The aim is to find the pressure at which TiAl2CoNi2 (Amm2) has a volume per atom of 12.050 Å³, within 0.040 Å³. Method: PBEsol in SIESTA. The search is limited to 0, 4, 8 and 12 GPa, as runs at other settings are not possible.

Starting at 0 GPa gives 12.294 Å³. So far the result is too high. Because pressure lowers the volume per atom, the search moves to 8 GPa, which gives 11.786 Å³. By a straight line through the last two points, the target lies at about 3.8 GPa. 4 GPa is the nearest setting and gives 12.031 Å³. This meets the target of 12.050 Å³ within the tolerance, and the search ends after three runs.

For reference, the runs above are listed here in the order they were done.

```
pressure (GPa)	volume per atom (Å³)
0	12.294
8	11.786
4	12.031
```